Selecting one of the crystals of three elements by its mean nearest-neighbour distance

Which of 12 crystals of three elements reaches a mean nearest-neighbour distance of 2.516 Å, within 0.040 Å? To answer this, I computed the mean nearest-neighbour distance of one candidate at a time with r2SCAN in VASP.

The mean atomic mass of each candidate is already known and is listed in the table below.

| candidate | structure | mean atomic mass (u) |
|---|---|---|
| LiGaSi | half-Heusler | 34.92 |
| CdAg2Sn | Pm | 111.72 |
| GePb4C3 | Amm2 | 117.18 |
| HfNbO4 | C2/m | 55.90 |
| Ti6CN5 | P2/m | 30.77 |
| Nb5CN4 | R-3m | 53.26 |
| La2Zr2O7 | Fd-3m | 52.02 |
| ZnCd3S4 | Pm | 66.36 |
| CaPd4O8 | R-3m | 45.67 |
| Al2InAs3 | I-4m2 | 65.59 |
| Cd3SnTe4 | I4/mmm | 120.79 |
| Al3Co4Si | R3 | 43.10 |

Among crystals of three elements, a higher mean atomic mass has in earlier calculations mostly gone together with a larger mean nearest-neighbour distance, and I relied on this to choose the next candidate.

My first calculation was for Al3Co4Si, giving 2.314 Å.

That is too low. Moving to a higher mean atomic mass, I calculated Al2InAs3, whose mean atomic mass is 65.59 u, and found 2.493 Å.

The crystal thus meets the criterion, and the search was complete after two runs.